Target for this series: a lattice parameter c of 10.223 Å for Nb2AsP (Cm), within 0.004 Å, by adjusting the share of Nb replaced by Hf. Calculations are done with PET-MAD-S 1.6 in UPET 0.3.1. Calculations could be carried out only at the following settings: 0, 5.56, 8.33 and 16.67 %.

Starting at 5.56 %, the calculation yielded 10.251 Å. The value exceeds the target, and one run alone does not indicate the direction. A second run at 0 % gave 10.222 Å.

This result falls within the accepted tolerance around the target of 10.223 Å. No further setting was tested. Interpolating between the runs, exactly 10.223 Å would be reached at about 0.19 %.